### Selecting, from crystals of space group Pbcm, a crystal of given minimum direct gap

The aim is to identify which of 11 crystals of space group Pbcm has a minimum direct gap of 3.02 eV, to within 0.07 eV. The minimum direct gap is calculated with PBEsol in VASP 6.6.1, one candidate at a time. The following table lists the mean nearest-neighbour distance of the candidates, taken from earlier calculations.

| candidate | mean nearest-neighbour distance (Å) |
|---|---|
| KSeCN | 1.774 |
| NaHO | 1.435 |
| RbC2N3 | 1.490 |
| KTeCN | 1.825 |
| NaHS | 1.838 |
| NaCSN | 1.627 |
| CsCSN | 1.810 |
| TaTlO3 | 1.986 |
| NaHSe | 1.962 |
| KCNO | 1.622 |
| KCSN | 1.734 |

For crystals of space group Pbcm, previous results suggest that the mean nearest-neighbour distance and the minimum direct gap tend to move in opposite directions: those with a larger mean nearest-neighbour distance mostly have a smaller minimum direct gap. This serves as a guide in the present search.

The calculation for NaCSN, taken first, gives 4.13 eV. This value is too high, so a crystal with a larger mean nearest-neighbour distance is considered next: NaHS, whose mean nearest-neighbour distance is 1.838 Å. It gives 3.01 eV. As this value is within the tolerance of the target, the search is concluded, and this crystal is the one sought.